The question is at which biaxial strain in the (0001) plane the minimum direct gap of AlGa2InSe4 (P3m1) reaches 1.123 eV, within 0.040 eV. I approached it with LDA calculations in GPAW. These values refer to structures relaxed beforehand with PBE+D3(BJ). Calculations can only be run at the following settings: -2, -1, 0, +1 and +2 %.

At 0 %, the calculation gives 0.669 eV.

Too low, but with only one run the direction is unknown. A run at -2 % gave 1.104 eV.

This meets the target within the tolerance. The search is complete after two runs.